Our task is to find the share of Si replaced by Ge at which Si2SnC3 (P3m1) has a density of 4.952 g/cm³, within 0.050 g/cm³. Calculations with PBEsol, run in GPAW, will answer it. We can carry out runs at 0, 16.7, 50, 83.3 and 100 % and at no other settings.

The first run, at 0 %, gives 4.805 g/cm³. An extreme setting was used first, and it produced a value below what we want. The search can only go one way from there. The next run, with 50 %, gives 5.566 g/cm³. Drawing a straight line through the last two results, we expect the target at roughly 10 %. We run at 16.7 %, the closest available setting, and obtain 5.067 g/cm³. The search ends without a match. Of the two neighbouring settings 0 % and 16.7 %, whose results enclose 4.952 g/cm³, 16.7 % comes closest with 5.067 g/cm³, though still outside the tolerance. If we draw a straight line between the two results, it meets the target at about 9 %.